This search looks for the share of Se replaced by Te at which the lattice parameter b of In6Se5S (Cm) comes to 4.1074 Å, within 0.0100 Å. Each run uses PBE+D3(BJ) in VASP. Only the values 0, 40, 60, 80 and 100 % can be sampled in the calculations.

The first run, at 40 %, gives 4.2124 Å. The result is above the target. A single run cannot show the direction, so the next run is at 60 %. It gives 4.2618 Å. That step went the wrong way. Turning back, the run at 0 % gives 4.1112 Å. This result lies close enough to the target of 4.1074 Å. The search stops after three runs.